# Locating a wanted ionisation energy among films that contain bismuth

Among 13 films that contain bismuth, the search looks for an ionisation energy of 6.394 eV, within 0.100 eV. Each candidate receives its own calculation with HSE06@PBE in GPAW. The crystal structures come from an earlier relaxation with a different method, PBE.

Earlier calculations provide the band gap of every candidate. The table shows these values.

```json
[
  {"candidate": "BiSeCl(010)", "crystal structure": "Pnma", "film": "4.2 Å", "band gap (eV)": 3.2},
  {"candidate": "BaLiBi(10-10)", "crystal structure": "P-62m", "film": "7.3 Å", "band gap (eV)": 0.9},
  {"candidate": "Al4Ga6Bi5Sb5(11-20)", "crystal structure": "–", "film": "9 Å, Bi at the surface", "band gap (eV)": 1.0},
  {"candidate": "KBiS2(11-20)", "crystal structure": "R-3m", "film": "4.2 Å", "band gap (eV)": 3.1},
  {"candidate": "NaBiS2(100)", "crystal structure": "Fdd2", "film": "10.2 Å", "band gap (eV)": 1.5},
  {"candidate": "TlBiS2(11-20)", "crystal structure": "R-3m", "film": "8.3 Å", "band gap (eV)": 2.2},
  {"candidate": "NbBiO4(010)", "crystal structure": "P2/c", "film": "11.5 Å", "band gap (eV)": 4.1},
  {"candidate": "NaBiSeS(11-20)", "crystal structure": "R3m", "film": "8.3 Å", "band gap (eV)": 2.4},
  {"candidate": "LaBiS3(11-20)", "crystal structure": "P3m1", "film": "9.2 Å", "band gap (eV)": 2.7},
  {"candidate": "BiSb(11-20)", "crystal structure": "R3m", "film": "9.0 Å", "band gap (eV)": 0.3},
  {"candidate": "NaBiSe2(001)", "crystal structure": "Fd-3m", "film": "6.0 Å", "band gap (eV)": 2.3},
  {"candidate": "TaBiO4(110)", "crystal structure": "I4_1/amd", "film": "10.6 Å", "band gap (eV)": 4.4},
  {"candidate": "Al2GaBiO6(0001)", "crystal structure": "–", "film": "9 Å, Bi at the surface", "band gap (eV)": 4.7}
]
```

Earlier results for films that contain bismuth show that those with a larger band gap mostly have a higher ionisation energy. This guides the choice of candidates.

A calculation for TlBiS2(11-20), the first candidate, gives an ionisation energy of 5.284 eV.

Too low. A candidate with a larger band gap follows, namely BiSeCl(010) at 3.2 eV, and yields 6.418 eV.

The search ends here, after two runs, with this crystal as the answer.